For Mg3Al2N4 (C2/c), the biaxial strain in the (010) plane is sought at which the minimum direct gap equals 2.919 eV to within 0.006 eV. The runs were made in GPAW with PBE+D3(BJ). All calculations were performed on structures previously relaxed with PBEsol. Calculations can be carried out only at the following settings: -2.25, -1.5, -0.75 and 0 %.

A first run was made at 0 %, giving 2.834 eV. As the value from the first run, made at the edge of the available settings, was too low, only settings on one side are left to be considered. The run with -1.5 % gives 2.921 eV. With 2.921 eV at -1.5 %, the target is reached within the tolerance after two runs. Interpolation between the runs places the exact value of 2.919 eV at about -1.466 %.